Search among crystals of four elements for a specified effective electron mass

Using the unnamed code with HSE06, 10 crystals of four elements are screened one at a time for an effective electron mass of 0.267 mₑ, within 0.008 mₑ. For each candidate, the band gap is already known from earlier calculations:

| candidate | band gap (eV) |
|---|---|
| ZnBiAsSe (R3m) | 0.570 |
| SrCaGe2O6 (P4/mmm) | 2.441 |
| In2Cu2Te3S (C2) | 1.017 |
| Zn2AlAgTe4 (I-42m) | 1.979 |
| Ca2GaAgTe4 (I-42m) | 2.088 |
| ScZnCuSe3 (Cm) | 2.237 |
| LiInSeS (I2_12_12_1) | 2.927 |
| InSb2BrO4 (P4/mmm) | 1.849 |
| FeAg2GeSe4 (Pmn2_1) | 1.135 |
| ZrZnCu2Se4 (I-4) | 1.858 |

For crystals of four elements, earlier results link a larger band gap to a larger effective electron mass in most cases. The choice of candidates follows that trend.

A first calculation for Zn2AlAgTe4 returns 0.130 mₑ. Next, SrCaGe2O6, picked for its larger band gap of 2.441 eV because the last value was too low. It returns 0.220 mₑ. Drawing a straight line through the last two points places the target near a band gap of 2.682 eV. LiInSeS (2.927 eV) is nearest among those left and gives 0.271 mₑ. Target of 0.267 mₑ met. This crystal is the one the search was after.